We want to find the shear strain between [010] and [001] at which the mean nearest-neighbour distance of CrAsP (C2/m) reaches 2.3758 Å, within 0.0005 Å. We answer this with calculations using PBE in CP2K. The runs are limited to 0, +1.5, +3 and +4.5 %.

We begin with a run at +4.5 %. It gives 2.3689 Å.

The search started at one end of the range, and the result was too low. That leaves only the settings on one side. I chose +1.5 % for the next run. The result was 2.3756 Å. This is within the tolerance of the target, so the search ends.